### Tuning the volume per atom of AlGaAsP (Pmm2) by biaxial strain in the (001) plane

I sought the biaxial strain in the (001) plane at which the volume per atom of AlGaAsP (Pmm2) comes to 21.40 Å³ with a tolerance of 0.02 Å³, running LDA calculations in SIESTA 5.4.2 at several settings. Calculations are available only at the following settings: -0.5, 0, +0.5 and +1 %.

The run at 0 %, with which I began, gives 21.28 Å³. The value so far is too low. Since stretching a crystal usually gives it more volume, I move to +0.5 %, which gives 21.39 Å³. The result falls within the tolerance, and two runs were enough to reach it.